To find a crystal among 10 sheets that contain sulfur with an electron affinity of 3.9 eV, within 0.1 eV, the candidates were calculated one by one with rev-vdW-DF2, using VASP 6.6.1. The band gap of each candidate was already known from earlier calculations and is listed below.

| candidate | form | band gap (eV) |
|---|---|---|
| Bi2Sb2Te5S | 2 layers | 0.42 |
| MoS2 | 3 layers | 1.09 |
| GePbS3 | single layer | 2.21 |
| ZnPS3 | 2 layers | 2.03 |
| Sc2Ge2S5 | 2 layers | 0.99 |
| ZrHfS4 | single layer | 1.10 |
| PdPt3S8 | 2 layers | 0.65 |
| MnSnP2S6 | single layer | 1.11 |
| PtS2 | 3 layers | 0.67 |
| GaS | 3 layers | 1.75 |

For sheets that contain sulfur, a larger band gap had mostly coincided with a smaller electron affinity in earlier results, so candidates were selected with this in mind. For the first candidate, ZrHfS4, the calculation gave an electron affinity of 5.4 eV. As the result lay above the target, ZnPS3 was taken next for its larger band gap of 2.03 eV, and it gave 4.2 eV. The value exceeded the target, and GePbS3, whose band gap of 2.21 eV was larger, was calculated next. It gave 3.9 eV. The search therefore ended with this crystal, which came within the tolerance of the target.